# Finding the right pressure for the band gap of LaScSi2O7 (C2)

The aim was a band gap of 4.956 eV for LaScSi2O7 (C2), within 0.020 eV, by adjusting the pressure. All runs were WC calculations in PySCF. Bear in mind that the structures were relaxed with a different method, PBEsol, before these runs. I should mention that I'm limited to 0, 4, 8, 12 and 16 GPa, and runs at any other setting aren't possible.

The first run, at 0 GPa, gave 4.669 eV. The first run used a setting at one end of the range, and its result was too low. That leaves only the settings on one side, so I tried 8 GPa next, which gave 4.867 eV.

A linear estimate from the last two points puts the target at roughly 11.6 GPa, so the next run was at 12 GPa, the closest available setting, giving 4.959 eV. That falls within the tolerance, so no further runs were needed.